**Setting the minimum direct gap of AlP (wurtzite) by thickness of a film with (10-10) faces**

The goal is the thickness of a film with (10-10) faces at which AlP (wurtzite) has a minimum direct gap of 1.842 eV, to within 0.005 eV. Each run uses PBEsol in Quantum ESPRESSO 7.5. The structures were relaxed beforehand with r2SCAN. The available settings are 6.7, 10, 13.4 and 16.7 Å. No others can be computed.

Start at 10 Å. This gives 1.873 eV. This is too high. With a single run the direction is unknown, so we test 16.7 Å and get 1.831 eV. Since the target falls between the values at 10 Å and 16.7 Å, 13.4 Å comes next. This gives 1.843 eV. The target is 1.842 eV, and this result lies within the tolerance. We stop here.